Looking for the share of Mo replaced by W that gives AlMo3 (Immm) the wanted lattice parameter a

This search looks for the share of Mo replaced by W that brings the lattice parameter a of AlMo3 (Immm) to 3.1805 Å (tolerance 0.0020 Å). Calculations use PET-MAD-S 1.6 in UPET. The available settings are limited to 0, 33.3, 66.7 and 100 %, and the answer must be sought among these.

Starting point 33.3 %, result 3.1850 Å. Too high so far. To see which direction helps, a second run at 66.7 %: 3.2137 Å.

The last step went the wrong way, so next is 0 %, on the other side. It gives 3.1804 Å. That matches 3.1805 Å within the tolerance. Search finished.